The goal is to find, among 11 crystals that contain boron, one with a band gap of 2.7 eV to within 0.1 eV. We compute the band gap candidate by candidate, using r2SCAN+rVV10 in VASP. One thing to keep in mind is that the structures were relaxed beforehand with a different method, PBE+D3(BJ). Each candidate comes with a known mean atomic mass:

| candidate | structure | mean atomic mass (u) |
|---|---|---|
| AlGa3B4Sb4N4 | P-6m2 | 51 |
| AlBP2 | P-6m2 | 25 |
| AlB5As6 | P-62m | 44 |
| AlB5N6 | P-62m | 14 |
| AlB5P6 | Amm2 | 22 |
| AlB5P3N3 | C2 | 18 |
| AlB3P2N2 | Pmm2 | 19 |
| ScB7N8 | Pmm2 | 15 |
| AlB7N8 | Pmm2 | 13 |
| Ga3B3PN5 | P3m1 | 29 |
| InB3AsN3 | Pmm2 | 33 |

Because earlier results for crystals that contain boron show a higher mean atomic mass mostly paired with a smaller band gap, the mean atomic mass guides which candidate to try.

The search opens with ScB7N8, with a band gap of 0.0 eV.

The result lies below the target. The next candidate therefore has a lower mean atomic mass, namely AlB7N8 at 13 u, and gives 2.6 eV.

So this is the crystal we were looking for.